# Screening of crystals that contain lead for a target mean nearest-neighbour distance

Target: a mean nearest-neighbour distance of 2.89 Å within 0.04 Å, among 11 crystals that contain lead. Each candidate was calculated individually with PBEsol using VASP 6.6.1. Each candidate is listed below with its mean atomic mass, which was available before the search.

| candidate | mean atomic mass (u) |
|---|---|
| SrSc2PbO6 (P4/mmm) | 48.07 |
| Zr2HfPb3O9 (Pm) | 75.10 |
| La2Sn5Pb (Pmmm) | 134.82 |
| Hg2SnPbS4 (Cmmm) | 106.92 |
| TaFeSnPbO6 (F-43m) | 65.87 |
| Sc2ZrPbO6 (P4/mmm) | 48.43 |
| SnPb3F8 (Pm-3m) | 74.36 |
| Cs2SnPbBr3Cl3 (Pmmm) | 93.78 |
| SrCe2PbO6 (R3) | 67.11 |
| PbSbAsO6 (P312) | 55.54 |
| PbBrCl (P4/nmm) | 107.52 |

Earlier results for crystals that contain lead show that those with a higher mean atomic mass mostly have a larger mean nearest-neighbour distance. This trend guided the choice of candidates. The search starts with TaFeSnPbO6, which gives 2.15 Å. Since the value falls short of the target, PbBrCl was taken next because of its higher mean atomic mass of 107.52 u. The result is 2.90 Å. The result matches the target of 2.89 Å within the tolerance, so this is the crystal sought.